# Locating the biaxial strain in the (0001) plane that yields the required Young's modulus in GaBSbAs (R3m)

This entry records a search for the biaxial strain in the (0001) plane that brings the Young's modulus of GaBSbAs (R3m) to 142 GPa, with a tolerance of 1 GPa. Each run uses PBEsol in Quantum ESPRESSO. Calculations are available only at 0, +0.8, +1.6 and +2.4 %.

The initial calculation, at +2.4 %, returns 130 GPa. A value below the target from the first run, taken at an end of the range, leaves only one direction open. Next in that direction is +1.6 %, with a result of 134 GPa. A linear estimate from the last two runs puts the target at roughly 0.00 %. The closest setting available is 0 %, and it gives 142 GPa. This meets the target within the tolerance, so the search is complete after three runs.